Our question is at what pressure the lattice parameter a of NaLiNb2O6 (R3) reaches 5.324 Å, allowing a tolerance of 0.005 Å. To answer it, we run calculations with PBE in CP2K. Only 0, 1.5, 3, 4.5 and 6 GPa are available as settings for the runs, and any answer must be chosen from among them.

At 0 GPa, the starting point of the search, the result is 5.427 Å. Since the result so far is too high and since pressure usually shortens the lattice parameters, the sensible next step is 3 GPa. Running it gives 5.371 Å. If we draw a straight line through the two most recent results, it meets the target near 5.5 GPa. We therefore run at 6 GPa, the closest available setting, and get 5.324 Å. The result lies within the tolerance, which means the search is finished. Reaching 5.324 Å took three runs.